# Finding a target band gap within crystals that contain nitrogen

The question is which of 10 crystals that contain nitrogen reaches a band gap of 0.5 eV, within 0.1 eV. I compute the candidates one by one with PBE+D3 in GPAW 26.7.0. All structures come from an earlier relaxation with PBE.

Below, the candidates are listed with their known mean atomic mass.

| candidate | structure | mean atomic mass (u) |
|---|---|---|
| GaInN2 | R-3m | 53.1 |
| Ga3InN4 | Pm | 47.5 |
| Al5GaN6 | P31m | 24.1 |
| SiGe3N4O2 | P1 | 33.4 |
| SiGeSn2C2N8 | Pm | 33.9 |
| Ga3AlN4 | Pm | 36.5 |
| In3P2N | P3m1 | 70.1 |
| AlIn3N4 | Pm | 53.4 |
| Sn3N4 | P6_3/m | 58.9 |
| AlB3N4 | P3m1 | 14.4 |

For crystals that contain nitrogen, a higher mean atomic mass has mostly gone with a smaller band gap in earlier results, and this guided my choice.

My first calculation is for Ga3AlN4 and gives 2.3 eV.

That is too high, so I take a crystal with a higher mean atomic mass next: Sn3N4, with 58.9 u. It gives 0.0 eV.

A straight line through the last two results puts the target at a mean atomic mass of about 54.0 u. Of the remaining candidates, AlIn3N4 comes nearest (53.4 u), and it gives 0.3 eV.

The last two results, joined by a straight line, suggest a mean atomic mass of about 49.7 u. I take Ga3InN4 (47.5 u) as the nearest candidate left and get 0.9 eV.

From a straight line through the last two points, the target should lie at a mean atomic mass of about 51.4 u. Among the remaining crystals, GaInN2 at 53.1 u is closest. It gives 0.4 eV.

So this crystal is the one I was looking for, found after five runs.